**Matching a desired electron affinity within a set of sheets that contain selenium**

We want to find, among 11 sheets that contain selenium, one whose electron affinity is 3.54 eV to within 0.05 eV. Each candidate is calculated in turn with rSCAN in GPAW 26.7.0. The geometries used here come from an earlier relaxation with PBE+D3(BJ). We begin from the band gap of each candidate, known from earlier calculations and shown in the table below.

```
candidate,form,band gap (eV)
MoSe2,2 layers,1.2
PtSnSe4,2 layers,0.7
BiSbTeSe2,2 layers,0.7
Sb2Te2Se,3 layers,0.3
ZrHf3Se4S4,2 layers,0.8
MoSeS,2 layers,1.3
WSe2,single layer,1.8
ZrTeSe,2 layers,0.5
ZrHfSe4,2 layers,0.6
ZrSeS,4 layers,0.8
Cu2WSe2S2,2 layers,1.4
```

Since earlier results for sheets that contain selenium show that a larger band gap mostly goes with a smaller electron affinity, this trend serves as a guide in the search. For ZrTeSe, the first candidate, the result is 5.33 eV. Being above the target, this points to a larger band gap, so we try Cu2WSe2S2 at 1.4 eV. It yields 4.27 eV. The value lies above the target, so the next candidate should have a larger band gap. We choose WSe2 (1.8 eV) and obtain 3.55 eV. The result agrees with 3.54 eV within the tolerance, so this is the crystal that was sought.